# The biaxial strain in the (001) plane at which Si7C (C2/m) reaches a given volume per atom

This part of the data set asks at which biaxial strain in the (001) plane the volume per atom of Si7C (C2/m) reaches 17.546 Å³, within 0.030 Å³. The answer comes from calculations with r2SCAN in the unnamed plane-wave code. The data set contains runs for 0, +0.75, +1.5 and +2.25 %, and for no other settings.

At 0 %, the first calculation gives 17.348 Å³. We know that stretching a crystal usually gives it more volume. With the value so far too low, the next run is placed at +1.5 %. It gives 17.751 Å³.

A linear estimate from the last two runs gives about +0.74 %. The next run is therefore at +0.75 %, the nearest available setting, and the result is 17.550 Å³. The result is within the tolerance, so the search stops here.

The table below lists all of the runs described above, in the order in which they were made.

```
strain (%)  volume per atom (Å³)
0                         17.348
1.5                       17.751
0.75                      17.550
```